Which of 13 crystals of space group I4/mmm that contain nitrogen has a density of 9.230 g/cm³, within 0.300 g/cm³? The density is calculated for one candidate at a time with LDA in SIESTA 5.4.2.

The mean atomic mass of each candidate is already known:

```json
[
  {"candidate": "Zr3Hf2N5", "mean atomic mass (u)": 70.1},
  {"candidate": "Nb4N3", "mean atomic mass (u)": 59.1},
  {"candidate": "Hf3C2N", "mean atomic mass (u)": 95.6},
  {"candidate": "Zr3C2N", "mean atomic mass (u)": 52.0},
  {"candidate": "Hf2W3N5", "mean atomic mass (u)": 97.9},
  {"candidate": "Ti2NbN3", "mean atomic mass (u)": 38.4},
  {"candidate": "Hf2Ti3N5", "mean atomic mass (u)": 57.1},
  {"candidate": "Ti3Nb2N5", "mean atomic mass (u)": 39.9},
  {"candidate": "Sc2InN3", "mean atomic mass (u)": 41.1},
  {"candidate": "Ti3C2N", "mean atomic mass (u)": 30.3},
  {"candidate": "Nb4CN2", "mean atomic mass (u)": 58.8},
  {"candidate": "Sc2AlN3", "mean atomic mass (u)": 26.5},
  {"candidate": "Zr2Hf3N5", "mean atomic mass (u)": 78.8}
]
```

In earlier results for crystals of space group I4/mmm that contain nitrogen, those with a higher mean atomic mass mostly showed a higher density. Candidates are chosen with this in mind.

1. Calculation begins with Ti3Nb2N5, whose density is 6.827 g/cm³.
2. Too low, so the search turns to a higher mean atomic mass, choosing Hf2Ti3N5 (57.1 u), which gives 9.425 g/cm³.

This crystal is therefore the one sought, and the search ends.